Task: among 12 crystals of space group Cmmm, find one with a shear modulus of 133.6 GPa, within 5.0 GPa. Method: PET-OMAD-S. Program: UPET 0.3.1. One candidate per run. The candidates and their mean nearest-neighbour distance, as known from earlier calculations, are as follows.

| candidate | mean nearest-neighbour distance (Å) |
|---|---|
| Al3Pd5 | 2.59 |
| Al3Pt5 | 2.60 |
| ZrHfCo4Si4 | 2.35 |
| ZrTa | 2.89 |
| AlGaCu10Hg4 | 2.55 |
| WMoSi2Ge2 | 2.63 |
| Si3SnO8 | 1.81 |
| MoSiO4 | 1.82 |
| Mg3ZnO4 | 2.10 |
| Sc3GaN4 | 2.18 |
| WMoO4 | 1.96 |
| Al3Ni5 | 2.43 |

Among crystals of space group Cmmm, a larger mean nearest-neighbour distance mostly goes with a lower shear modulus, according to earlier results. We use this to choose the next candidate.

Run 1 is for AlGaCu10Hg4. It gives 27.9 GPa. This is too low. The next choice is Si3SnO8, whose mean nearest-neighbour distance is smaller, at 1.81 Å. It gives 160.2 GPa. A linear estimate places the target near a mean nearest-neighbour distance of 1.96 Å. The next candidate is WMoO4 (1.96 Å), the closest of those remaining, with a result of 128.9 GPa. This crystal is the one sought. The search ends.